At which share of Te replaced by S does the lattice parameter a of MgTe (wurtzite) come to 4.044 Å, within 0.030 Å? This question is answered here with PET-OMAD-S calculations in UPET. Only the settings 0, 25, 50, 75 and 100 % were available for the runs.

A first run was made at 0 % and gave 4.558 Å. Run one used an end setting and came out too high. That leaves settings on one side only. Next is 25 %, which gives 4.424 Å. From a linear estimate based on the last two runs, the target should be reached at about 96 %. Running at the nearest available setting, 100 %, gives 4.027 Å. That is within the tolerance, so this run concluded the search.

The table below lists all of the runs described above, in the order in which they were carried out.

<table>
<tr><th>share replaced (%)</th><th>a (Å)</th></tr>
<tr><td>0</td><td>4.558</td></tr>
<tr><td>25</td><td>4.424</td></tr>
<tr><td>100</td><td>4.027</td></tr>
</table>